Which of 11 crystals that contain indium has an effective electron mass of 0.19 mₑ, within 0.01 mₑ? I calculate the effective electron mass with optB88-vdW in SIESTA, one candidate at a time.

Earlier calculations give the band gap for each candidate, as listed here.

<table>
<tr><th>candidate</th><th>band gap (eV)</th></tr>
<tr><td>AlGaIn2O6 (Cm)</td><td>1.146</td></tr>
<tr><td>InPO3 (R3m)</td><td>0.578</td></tr>
<tr><td>Ga3InSeS3 (P3m1)</td><td>0.809</td></tr>
<tr><td>NaMn2InS4 (I-42m)</td><td>1.395</td></tr>
<tr><td>InBN2 (R3m)</td><td>0.824</td></tr>
<tr><td>Al2GaInP4 (Pm)</td><td>1.470</td></tr>
<tr><td>AlIn3N4 (Cm)</td><td>0.320</td></tr>
<tr><td>AlGaInP3 (P3m1)</td><td>0.769</td></tr>
<tr><td>Ga2InN3 (I-4m2)</td><td>0.536</td></tr>
<tr><td>YScIn2N4 (Cm)</td><td>0.946</td></tr>
<tr><td>ScGaIn2O6 (R3)</td><td>2.134</td></tr>
</table>

Among crystals that contain indium, earlier results show that a larger band gap mostly comes with a larger effective electron mass. So I use the band gap to decide which candidate to try.

Starting with Ga3InSeS3, I find 0.14 mₑ. I need a higher value, so I go to a crystal with a larger band gap. For YScIn2N4, with 0.946 eV, I get 0.13 mₑ. The result for YScIn2N4 moved away from the target, against the rule of thumb, so band gap is not all that counts. I continue the search. I need a higher value, so I go to a crystal with a larger band gap. For AlGaIn2O6, with 1.146 eV, I get 0.19 mₑ. With this result I have found the crystal I was looking for.